The aim is to find the biaxial strain in the (001) plane that gives SiGe4Sn (Imm2) an in-plane stress of 0.84 GPa, to within 0.20 GPa. We run calculations with GFN1-xTB in tblite 0.8.0 to find it. Only the following settings are possible for the runs: -2, -1, +1 and +2 %.

At +2 %, the first run gives 1.79 GPa.

The result was too high, so the setting had to change. From physics, more stretching needs more tensile stress. This points to -1 %, which gave -0.99 GPa.

A linear estimate from the last two runs gives about +1.0 %. The closest setting we have is +1 %. The run there gives 0.92 GPa.

This is within the tolerance, and the search is finished.